Target for Al4C3 (R-3m): a volume per atom of 10.87 Å³, within 0.06 Å³. I vary the pressure and calculate each setting with PET-OMAD-S in UPET. Runs are possible at 0, 5, 10, 15 and 20 GPa only, so I have to work with those points.

At 0 GPa the first run gives 11.49 Å³. Pressure lowers the volume per atom. With the current value too high, that points me to 5 GPa, and the run there gives 11.15 Å³. The linear estimate from the last two runs is about 9.1 GPa. Nearest setting available: 10 GPa. Result: 10.86 Å³. This is close enough to 10.87 Å³, and the search ends.